Finding a set formation energy among crystals that contain aluminium

This search covers 13 crystals that contain aluminium. The target formation energy is -0.8471 eV/atom, within 0.0500 eV/atom. Candidates are calculated one after the other with r2SCAN in the unnamed code. The candidates and their mean nearest-neighbour distance, as known from earlier calculations, are as follows.

```
candidate     structure  mean nearest-neighbour distance (Å)
YAlBN3             P3m1                                 1.79
Al6GaP7             R3m                                 2.37
Zn2AlAgS2O2        Fmm2                                 2.04
Nb5Al2C3           R-3m                                 2.33
Al4GaB7N12         P3m1                                 1.62
Ti2AlAg            P3m1                                 2.78
InAlN2            P-3m1                                 2.01
Al2GaCu3S6         C2/m                                 2.20
AlGaInSb2P       C222_1                                 2.57
Al4Ga2As3P2N         Cm                                 2.23
Sc2AlGaO6         P-6m2                                 1.94
Zr2AlRh4Pb         R-3m                                 2.65
AlCuAg             C2/m                                 2.64
```

For crystals that contain aluminium, earlier results link mean nearest-neighbour distance and formation energy. A larger mean nearest-neighbour distance mostly comes with a higher formation energy. The choice below follows this.

The search starts with Al4GaB7N12. Result: -0.9963 eV/atom. Too low. So the next candidate has a larger mean nearest-neighbour distance. This is YAlBN3, at 1.79 Å. Result: -0.8148 eV/atom. The result is within the tolerance. This crystal is the answer. The search took two runs.